I wanted one of 12 crystals of four elements with an effective electron mass of 0.531 mₑ, within 0.020 mₑ. The candidates were calculated one by one with rSCAN in VASP 6.6.1. The crystal structures were relaxed beforehand with a different method, PBEsol. From earlier calculations we already know the band gap of every candidate:

| candidate | band gap (eV) |
|---|---|
| K3NaBr2O (I4mm) | 1.5 |
| Zr2HfGeO8 (P2/m) | 2.3 |
| CaMgTi2O6 (Imm2) | 2.8 |
| HfSnPb3O7 (I4mm) | 2.4 |
| Rb2IBrO6 (R3m) | 3.4 |
| Sc2AlInN4 (P4/mmm) | 1.3 |
| Sr2GaSbO6 (Fm-3m) | 1.8 |
| Ba3HfSn2O9 (P4/mmm) | 2.3 |
| In2SiGeO7 (Cm) | 3.1 |
| Mg6TeSeO12 (R-3) | 3.2 |
| GePbTeS (R3m) | 0.7 |
| Al2InAsP2 (P3m1) | 1.0 |

Among crystals of four elements, the earlier data show band gap and effective electron mass mostly rising together: a larger band gap usually means a larger effective electron mass. The choice of candidates follows that.

Sr2GaSbO6 comes first, at 0.224 mₑ. Too low means going to a larger band gap. For In2SiGeO7 (band gap 3.1 eV) the result is 0.319 mₑ. That's below the target. Next is Rb2IBrO6, whose band gap is larger at 3.4 eV, and it gives 0.586 mₑ. A straight line through the last two results puts the target at a band gap of about 3.3 eV. Of the candidates left, Mg6TeSeO12 is closest (3.2 eV), and it gives 0.543 mₑ. This crystal fits 0.531 mₑ, which means the search is over after four runs.